The mean nearest-neighbour distance of AlIn2P3 (P3m1) is to be brought to 2.4863 Å, within 0.0009 Å. The required strain along [0001] under uniaxial stress is found by runs with PBE, done in SIESTA. The runs are limited to -1.6, -0.8, 0, +0.8 and +1.6 %.

At 0 %, a first value of 2.4839 Å is obtained. +1.6 % is chosen next. The reason is that the current value is too low and stretching a crystal usually moves its atoms apart. The run at +1.6 % gives 2.4930 Å. Since the target falls between the results at 0 % and +1.6 %, +0.8 % is used next. This gives 2.4884 Å. No setting meets the tolerance. The target of 2.4863 Å lies between the results of 0 % and +0.8 %, which are neighbours among the available settings. Neither result is close enough. The nearest is obtained with +0.8 %, at 2.4884 Å. A straight line between the two results reaches the target at about +0.43 %.